# Thickness of a film with (001) faces as a route to a target net spin moment per atom in FeCo2 (I4/mmm)

At which thickness of a film with (001) faces does the net spin moment per atom of FeCo2 (I4/mmm) reach 2.074 μB, within 0.006 μB? Calculations with PBEsol in Quantum ESPRESSO answer this. Runs could be performed at 5.3, 10.6, 15.9 and 21.3 Å and at no other settings.

The first run, at 21.3 Å, gives 1.950 μB. With the first run placed at the extreme end of the range and its result too low, the search could only move in one direction. 10.6 Å was therefore tried next, giving 1.990 μB.

The direction was right, the distance not. At 5.3 Å, further along, the value is 2.074 μB. That result is within the tolerance, and no further runs were needed.